### Selecting a crystal by mean nearest-neighbour distance from crystals that contain magnesium

We search 14 crystals that contain magnesium for a mean nearest-neighbour distance of 2.27 Å, within 0.05 Å, running PET-OMAD-S in UPET on a single candidate at each step.

For all candidates, the mean atomic mass is available beforehand, as listed below.

| candidate | structure | mean atomic mass (u) |
|---|---|---|
| SrMg2N2 | P-3m1 | 32.8 |
| Cs4Mg2SbAsI2 | Cm | 103.1 |
| MgIn3 | Cu3Au type | 92.2 |
| MgCdW2O6 | Pmn2_1 | 60.0 |
| Li3MgTl4 | P-4m2 | 107.8 |
| MgCuSn | half-Heusler | 68.9 |
| MgN2 | I4/mmm | 17.4 |
| MgBeSe2 | P-4m2 | 47.8 |
| MgZnSn | half-Heusler | 69.5 |
| Cs2MgSbI | Cc | 107.8 |
| MgAlAu2 | P6_3/mmc | 111.3 |
| MgPbAs2 | P3m1 | 95.3 |
| Mg4TlSb | R-3m | 70.6 |
| MgZnHg2Te2Se2 | Pmm2 | 113.0 |

The search draws on earlier results for crystals that contain magnesium, which show that a higher mean atomic mass mostly comes with a larger mean nearest-neighbour distance.

We start with MgIn3, which gives 3.23 Å. Since the value is too high, the next choice is SrMg2N2, with a lower mean atomic mass of 32.8 u. The calculation returns 2.27 Å. This crystal matches the target of 2.27 Å, so no further candidate is needed.